### Search among films that contain indium for a crystal with a set electron affinity

It is to be found which of 14 films that contain indium reaches an electron affinity of 4.27 eV to within 0.06 eV. For this, SCAN calculations in VASP 6.6.1 are run on one candidate at a time. Before the values were calculated, the structures were relaxed with PBE. Earlier calculations provide the band gap of every candidate, as shown below.

```
candidate          crystal structure                    film  band gap (eV)
In2PN(11-20)                    P3m1                   9.7 Å           0.44
In3SbAsP(100)                      –  9 Å, As at the surface           0.70
YSc3Ga2In3N9(010)                  –  7 Å, Ga at the surface           0.62
In2SeS(100)                   Pmn2_1                   6.1 Å           0.89
KInTe2(101)                   I4/mcm                  11.3 Å           1.52
GaInAsP(11-20)                   R3m                   8.3 Å           1.37
Al2InAs3(010)                   Imm2                  18.7 Å           1.07
InAlSb2(11-20)                   R3m                   9.1 Å           0.98
AlInSbAs(11-20)                  R3m                   4.4 Å           1.66
AlInBiSb(11-20)                  R3m                   9.2 Å           0.73
Al2InSb3(11-20)                 P3m1                   9.0 Å           0.97
InSb(110)                          –  9 Å, Sb at the surface           0.74
Sc3InN4(010)                  P2_1/m                   4.9 Å           0.62
La2YSc3In3N9(010)                  –  7 Å, La at the surface           1.56
```

For films that contain indium, it is known from earlier results that a larger band gap mostly goes with a smaller electron affinity. Candidates are chosen with this in mind.

A first calculation was made for In3SbAsP(100), giving 4.15 eV. To bring the result up, a candidate with a smaller band gap is needed. The next calculation is for YSc3Ga2In3N9(010), with a band gap of 0.62 eV, and gives 4.21 eV. With this result, the crystal sought is identified, and the search is stopped.